Here we look for a biaxial strain in the (0001) plane that brings the density of LuB2 (P6/mmm) to 9.78 g/cm³. The tolerance is 0.01 g/cm³. The runs use r2SCAN in GPAW. Only a fixed set of settings can be run: -1.5, -1, -0.5 and 0 %.

We start at −1 %. The result is 9.94 g/cm³.

The last value was too high. Since stretching a crystal usually lowers its density, the right move is toward 0 %. The result there is 9.78 g/cm³. That falls within the tolerance. We are done after two runs.